Which of 13 crystals of two elements has a density of 5.2 g/cm³, within 0.1 g/cm³? Candidates are calculated one at a time with PBE in VASP 6.6.1. The candidates and their known mean atomic masses are listed below.

```
candidate     structure  mean atomic mass (u)
ScS           NiAs type                 38.51
BiBr2          P4_2/nmc                122.93
In4H3             P-43m                 66.04
K3Rh         Cu3Au type                 55.05
As2Se      antifluorite                 76.27
In5O              F-43m                 98.35
KH2                R-3m                 13.70
TmI4               P6mm                135.31
InO2           P4_2/nnm                 48.94
Al4Cu          P6_3/mmc                 34.29
NiGe          CsCl type                 65.66
SnH2           I4_1/amd                 40.24
Y5N               F-43m                 76.42
```

The choice of candidates is guided by earlier results for crystals of two elements. In these, the density is mostly higher when the mean atomic mass is higher. The search starts with SnH2, which gives 4.7 g/cm³. The result is below the target. A higher mean atomic mass is chosen next: InO2, with 48.94 u, which gives 5.2 g/cm³. This crystal meets the target within the tolerance. The search is complete.